### Finding the pressure that gives HfB2 (P6/mmm) a target density

Here the goal is a density of 11.52 g/cm³ for HfB2 (P6/mmm), to within 0.02 g/cm³, by adjusting the pressure. I did the calculations with PBEsol in Quantum ESPRESSO. Runs are only possible at 0, 2.5, 5 and 10 GPa, so I'll stick to those.

I started at 2.5 GPa and got 11.46 g/cm³. At this point the value is too low. Since pressure raises the density, I moved to 10 GPa, which gave 11.76 g/cm³. From a linear estimate on the last two runs, the target should be at about 4.0 GPa. I went with 5 GPa, the nearest option, and it gives 11.56 g/cm³. So the search ends without a match. The neighbours 2.5 GPa and 5 GPa straddle 11.52 g/cm³, and neither is close enough. I would report 5 GPa, which gave 11.56 g/cm³, and note that a linear estimate places the target near 4.0 GPa.